Adjusting share of Si replaced by Ge to reach a chosen mean nearest-neighbour distance in SiC (zinc blende)

I wanted to find the share of Si replaced by Ge at which the mean nearest-neighbour distance of SiC (zinc blende) reaches 1.911 Å, within 0.005 Å, using CHGNet 0.3.0 calculations in the chgnet package. I can only run calculations at the following settings: 0, 25, 50, 75 and 100 %.

The first run, at 100 %, gave 1.994 Å. Because the first result was too high at the extreme setting, only one side of the range is left to search. I took 75 % next and obtained 1.937 Å. That moved toward the target but fell short. Going further, to 50 %, gave 1.924 Å. From a straight line through the last two runs I expected the target near 25 %. The run at 25 %, the nearest setting, gave 1.910 Å. The result lies within the tolerance of the target, so no further runs are needed.